Problem: 11 crystals with the Heusler structure are candidates for an entropy at 298 K of 28.35 J/(K·mol of atoms), within 0.40 J/(K·mol of atoms). We calculate them one by one with PBEsol in VASP.

Known beforehand is the mean atomic mass of every candidate:

| candidate | mean atomic mass (u) |
|---|---|
| TiNbMo2 | 83 |
| VInFe2 | 69 |
| ZrZnCu2 | 71 |
| LiIn2Rh | 85 |
| LuZrRu2 | 117 |
| Al2NiMo | 52 |
| LiHfPd2 | 100 |
| LiIn2Pt | 108 |
| HfGaNi2 | 91 |
| MgScAu2 | 116 |
| LiAl2Ir | 63 |

Earlier results for crystals with the Heusler structure show that a higher mean atomic mass mostly goes with a higher entropy at 298 K. This guides the choice.

Calculating LiIn2Rh first yields an entropy at 298 K of 35.21 J/(K·mol of atoms). Since the value is too high, Al2NiMo follows, its mean atomic mass being lower at 52 u. It yields 28.04 J/(K·mol of atoms). The search ends here: this crystal is the one sought, after two runs.